Looking through crystals of four elements for a crystal of the right net spin moment per atom

The question is which of 10 crystals of four elements has a net spin moment per atom of 0.132 μB, within 0.006 μB. The net spin moment per atom is calculated for one candidate at a time with vdW-DF-C09 in SIESTA 5.4.2. The atomic positions and cell shapes were taken from a prior PBE+D3(BJ) relaxation. For each candidate we already have the density of states near the Fermi level from earlier calculations:

```
candidate	DOS within 0.2 eV of the Fermi level (states/eV per atom)
TaReSeS3 (P3m1)	0.73
TaReSe2S2 (P3m1)	0.73
NbReSe2S2 (P3m1)	0.77
ReWSeS3 (P3m1)	0.53
VSbN2Cl2 (R3m)	0.38
VReTeS3 (P3m1)	0.72
MnAlGaSe4 (R3m)	0.24
VFeTe2S2 (Cm)	0.52
ZrVSe2S2 (Pm)	0.51
VAlTe2Se2 (Pm)	0.51
```

Earlier results show that, for crystals of four elements, those with a higher density of states near the Fermi level mostly have a smaller net spin moment per atom. The choice of candidates follows this. The first candidate is VAlTe2Se2, with a net spin moment per atom of 0.169 μB. That is too high, so the next candidate should have a higher density of states near the Fermi level: VFeTe2S2, with 0.52 states/eV per atom. It gives 0.129 μB. So this is the one, and the search ends after two runs.